**Search over biaxial strain in the (001) plane for a set net spin moment per atom of Fe3Ni (C2/m)**

Question: at which biaxial strain in the (001) plane does the net spin moment per atom of Fe3Ni (C2/m) reach 2.056 μB, within 0.007 μB? Calculations with PBEsol in Quantum ESPRESSO are used to find out. The available settings are -1.6, -0.8, +0.8 and +1.6 %, and no others can be run.

First run at +0.8 %: 2.034 μB.
The value is below the target. To learn the direction, +1.6 % is tried next and gives 2.056 μB.
Close enough to 2.056 μB. Stopped after two runs.